Out of 9 crystals that contain germanium, the search looks for one with a density of 13.2 g/cm³ ± 0.2 g/cm³. Each candidate is calculated in turn with PBE in VASP.

The mean atomic mass, known for all candidates, is given in the table below.

| candidate | mean atomic mass (u) |
|---|---|
| Ge2N (P6_3/mmc) | 53 |
| RbGeN (P4/nmm) | 57 |
| PtGe (P2_12_12_1) | 134 |
| Mn3GeO4 (P-43m) | 38 |
| Zr4PdGe (P4/mmm) | 91 |
| Si2GeC3 (P6_3mc) | 27 |
| Ge3S (Im-3m) | 62 |
| Ga2GeO2 (P6/mmm) | 49 |
| Zr4PdGe (F-43m) | 91 |

The search draws on a tendency seen in earlier results for crystals that contain germanium, where those with a higher mean atomic mass mostly also have a higher density.

1. The first calculation, for RbGeN, yields 3.3 g/cm³.
2. This result is too low. A crystal with a higher mean atomic mass is therefore next. This is PtGe, with a mean atomic mass of 134 u. It gives 13.2 g/cm³.

The result is close enough to 13.2 g/cm³, so this is the crystal that was looked for. The search took two runs.